# Searching among point defects in crystals that contain yttrium for a given gap between filled and empty levels

The task is to find, among 13 point defects in crystals that contain yttrium, a crystal whose gap between filled and empty levels is 0.87 eV to within 0.20 eV. Each candidate is calculated in turn with HSE06, using the unnamed code. Earlier calculations already give the distance to the site's neighbours for each candidate, as listed in the following table.

\begin{tabular}{lrrr}
\hline
candidate & crystal structure & defect & mean distance to neighbours (Å) \\
\hline
BaYCuS3 & Cmcm & Zn-doped, cell of 36 atoms & 2.3445 \\
YAlO3 & Pnma & 4.17\% P & 2.2153 \\
Y2CS & R-3m & Si-doped, cell of 28 atoms & 2.7291 \\
Y2Si2O7 & P2\_1/m & H-doped, cell of 44 atoms & 1.7457 \\
YGaO3 & Pnma & Zn-doped, cell of 40 atoms & 2.0366 \\
Y2ZnNiO6 & R-3 & Cd-doped, cell of 40 atoms & 2.2215 \\
YP5 & P2\_1/m & Ca-doped, cell of 36 atoms & 3.0326 \\
YCuO2 & R-3m & S-doped, cell of 52 atoms & 2.0189 \\
BaYAgTe3 & Cmcm & Sr-doped, cell of 36 atoms & 3.6574 \\
Y2C3N6 & C2/m & Ga-doped, cell of 33 atoms & 1.7230 \\
YAl3B4O12 & R32 & In-doped, cell of 40 atoms & 1.9523 \\
Y3TaO7 & Cmcm & Hf-doped, cell of 44 atoms & 2.3064 \\
Y2CN2O2 & P6\_3/mmc & Si-doped, cell of 42 atoms & 1.5661 \\
\hline
\end{tabular}

Among point defects in crystals that contain yttrium, earlier results show that the gap between filled and empty levels is mostly smaller when the distance to the site's neighbours is larger, which gives us a sensible order in which to test the candidates. The calculation for Si-doped Y2CS, our first candidate, yields 0.19 eV. That falls short of the target, so we move to Zn-doped BaYCuS3, which has a smaller distance to the site's neighbours of 2.3445 Å. The calculation gives 0.00 eV. The rule of thumb fails for Zn-doped BaYCuS3, whose result lies further from the target than before. The distance to the site's neighbours alone does not settle the matter, and we carry on. Since we are below the target, the next candidate should have a smaller distance to the site's neighbours. We choose Zn-doped YGaO3, whose distance to the site's neighbours is 2.0366 Å, and get 0.76 eV. This is the crystal we wanted, found after three runs.